Among 11 crystals of space group Amm2, one with a density of 8.3 g/cm³ within 0.2 g/cm³ is the goal. We compute the density candidate by candidate with PBE in CP2K. We already know the mean atomic mass of every candidate and list it below.

| candidate | mean atomic mass (u) |
|---|---|
| IrWO5 | 65.15 |
| In4Ag3 | 111.84 |
| KScTi2O6 | 27.58 |
| Si4Ge3C | 42.78 |
| Ga4Tl4TeSe6S | 108.12 |
| Ge7C | 65.05 |
| SrCaRu2O6 | 42.58 |
| ScBi3Se2O4 | 89.38 |
| CaTi2PbO6 | 43.90 |
| LiSi2C4 | 15.88 |
| Ti2TaNbSi8 | 49.52 |

For crystals of space group Amm2, earlier results link a higher mean atomic mass to a higher density in most cases, and the search relies on this link. We begin with LiSi2C4 and obtain 2.1 g/cm³. That is too low, so the next candidate has a higher mean atomic mass: In4Ag3, at 111.84 u. It gives 8.2 g/cm³. This crystal is the one the search looks for, so the search ends.